Which value of the pressure brings La (bcc) to the wanted Fermi velocity

I wanted to find the pressure at which La (bcc) has a Fermi velocity of 3.126 ×10⁵ m/s (tolerance 0.020 ×10⁵ m/s), so I ran VASP 6.6.1 with r2SCAN at several settings. The settings available to me are 0, 1, 2 and 4 GPa, and nothing in between.

At 0 GPa, the first result was 2.929 ×10⁵ m/s.

The value from my first run was too low, and that run had used the last setting available in that direction. That left one side only, so I tried 1 GPa and got 3.020 ×10⁵ m/s.

The last two runs, joined by a straight line, point to about 2.2 GPa. I went with 2 GPa, the closest I could do, which gave 3.114 ×10⁵ m/s.

This is close enough to 3.126 ×10⁵ m/s, and the search ended with that run.